Effect of biaxial strain in the (100) plane on the strain normal to the plane of WMoSi4 (Cmmm)

At which biaxial strain in the (100) plane does the strain normal to the plane of WMoSi4 (Cmmm) equal -1.2 %, within 0.1 %? The question is answered by PET-OMAD-S calculations in UPET. Calculations can be carried out only at the following settings: -3, -1.5, +1.5 and +3 %.

A first calculation at +1.5 % gives a value of -0.6 %. At this stage the result was too high. It is known that a crystal that is stretched in a plane usually gets thinner across it. Accordingly, the search moved to +3 %, where the calculated value was -1.2 %. As this is within the tolerance of the target value, no further runs were made. The search required two runs.